The question addressed here is which share of N replaced by As gives ZrN (rock salt) a mean nearest-neighbour distance of 2.4217 Å, to within 0.0200 Å. Runs are carried out with PET-OMAD-S in UPET. Calculations can be run only at the following settings: 0, 25, 50, 75 and 100 %.

The first run, at 50 %, gives 2.5223 Å. The value is too high. With only one point there is no indication of direction, so a second run follows at 100 %, giving 2.7019 Å. Fitting a straight line to the last two results puts the target at roughly 22 %. The closest setting that can be used is 25 %, and it gives 2.4124 Å. With this the target of 2.4217 Å is met to within tolerance, and no further runs are needed.